The search concerns 14 crystals of space group Amm2 that contain tellurium, of which one with a formation energy of -0.464 eV/atom (within 0.040 eV/atom) is wanted. Each formation energy is calculated separately with PBE+D3(BJ) in VASP 6.6.1. Known values of the mean atomic mass are given for all candidates in the following table.

```
candidate  mean atomic mass (u)
Fe4Te3S                      80
LaCeTe6                     131
ScVTe10                     114
Zn5CdTe6                    100
BaZrTe6                     124
Mn4TeSe3                     73
AlCuTe2                      86
HfTiTe10                    125
LaNdTe6                     131
LaLuTe6                     135
Na4Au2TeC                    78
Fe4Te3Se                     86
SrZrTe6                     118
AlAgTe2                      98
```

The choice is guided by earlier results for crystals of space group Amm2 that contain tellurium, in which those with a higher mean atomic mass mostly have a lower formation energy.

For SrZrTe6, taken first, the formation energy is found to be -0.707 eV/atom. The result falls short of the target, and a candidate with a lower mean atomic mass is therefore chosen, namely Zn5CdTe6 (100 u). It yields -0.071 eV/atom. The last two results, joined by a straight line, suggest a mean atomic mass of about 111 u. Among those left, ScVTe10 (114 u) is closest, and it gives -0.281 eV/atom. No crystal was found. To reach -0.464 eV/atom, a mean atomic mass between 114 u and 118 u would be required according to the results and the search rule, and no untried candidate has one. The value for ScVTe10, -0.281 eV/atom, came closest.